**Finding the strain along [001] under uniaxial stress that gives AlInO3 (Cm) a target minimum direct gap**

This search asks which strain along [001] under uniaxial stress gives AlInO3 (Cm) a minimum direct gap of 1.70 eV, within 0.01 eV. The calculations are done with PBE in VASP. Runs can be done at -2.25, -1.5, -0.75 and 0 %, but not at any setting in between or beyond.

We start at 0 % and get 1.64 eV. Starting at one end of the range gave a value below what we want. From here the search can only go one way, so we try −1.5 %. The result is 1.77 eV. From a straight line through the two latest results, the target should be reached at about −0.69 %. Running at −0.75 %, the nearest option, gives 1.71 eV. That meets the target of 1.70 eV. The search is complete after three runs.

The runs discussed so far are summarised below in the order they were done.

<table>
<tr><th>strain (%)</th><th>minimum direct gap (eV)</th></tr>
<tr><td>0</td><td>1.64</td></tr>
<tr><td>−1.5</td><td>1.77</td></tr>
<tr><td>−0.75</td><td>1.71</td></tr>
</table>